## The share of S replaced by Se at which MgHgS2 (R3m) reaches a target mean nearest-neighbour distance

At which share of S replaced by Se does the mean nearest-neighbour distance of MgHgS2 (R3m) come to 2.583 Å, within 0.007 Å? Calculations with PET-OMat-S in UPET are used to answer this. Calculations are available only at the following settings: 0, 16.7, 83.3 and 100 %.

The search begins at 100 %, which gives 2.632 Å. The first run was made at a setting at one end of the range, and its value was too high, so only settings on one side remain. The next run therefore uses 16.7 %, which gives 2.511 Å. Drawing a straight line through the last two results gives about 66 % for the target. The run is made at 83.3 %, the nearest available setting, and yields 2.582 Å. The result agrees with the target of 2.583 Å within the tolerance, so the search stops here.